The aim was to find the pressure at which the lattice parameter a of Al12CuIr3 (Pmm2) reached 4.37 Å, within 0.01 Å. Calculations with PET-OMat-S in UPET 0.3.1 were used to answer this. Calculations could be carried out only at 0, 2.5, 5 and 10 GPa.

Starting at 0 GPa, the calculated value was 4.40 Å. The current value was too high, and pressure usually shortens the lattice parameters. Accordingly, 2.5 GPa was chosen as the next setting. Its run gave 4.37 Å. The tolerance was met at this point, and the search ended.